The aim is the strain along [0001] under uniaxial stress at which YAl3O6 (R3) has a density of 4.782 g/cm³ (tolerance 0.005 g/cm³). Runs were done with LDA in VASP 6.6.1. There are no runs outside -3.6, -2.4, -1.2 and 0 %, so intermediate settings cannot be checked.

I began at 0 % and got 4.709 g/cm³. The last value is too low, and stretching a crystal usually lowers its density. The next setting is therefore −2.4 %, with a result of 4.781 g/cm³. That is within the tolerance of the target, so the search stops here after two runs.